Calculations with UPET at the PET-MAD-S 1.6 level were carried out candidate by candidate to find which of 13 crystals of space group P-3m1 has a maximum zone-centre phonon frequency without LO shift of 223.32 cm⁻¹ within 20.00 cm⁻¹. The bulk modulus of each candidate is known from earlier calculations and is listed in the following table.

| candidate | bulk modulus (GPa) |
|---|---|
| AlIn2SbP2 | 70.8 |
| Ba3HfSn2O9 | 157.3 |
| InAg2Au | 83.4 |
| SrCa2F6 | 80.4 |
| Ba3TiSn2O9 | 159.8 |
| Pb3SeS2 | 53.3 |
| KInBr2 | 17.2 |
| InAuPd2 | 122.3 |
| Ba3ZrSn2O9 | 154.7 |
| SrHfCl2 | 44.7 |
| HfTa2C3 | 245.5 |
| Nb2Mo | 135.9 |
| NbMo3N4 | 296.6 |

Earlier results for crystals of space group P-3m1 show that those with a higher bulk modulus mostly have a higher maximum zone-centre phonon frequency without LO shift. This guides the choice among the candidates.

A first calculation for Ba3ZrSn2O9 gives 776.74 cm⁻¹.

Being too high, this led us to a candidate with a lower bulk modulus, namely KInBr2 (17.2 GPa), for which the calculation gives 135.11 cm⁻¹.

A linear estimate from the last two results places the target near a bulk modulus of 36.1 GPa. The closest remaining candidate is SrHfCl2, with 44.7 GPa. It gives 189.60 cm⁻¹.

On a linear estimate from the two most recent results, the target corresponds to a bulk modulus near 61.7 GPa. The closest remaining candidate is Pb3SeS2, at 53.3 GPa. Its result is 224.35 cm⁻¹.

Since this lies within the tolerance, this crystal is the one that was looked for, and four runs were needed in all.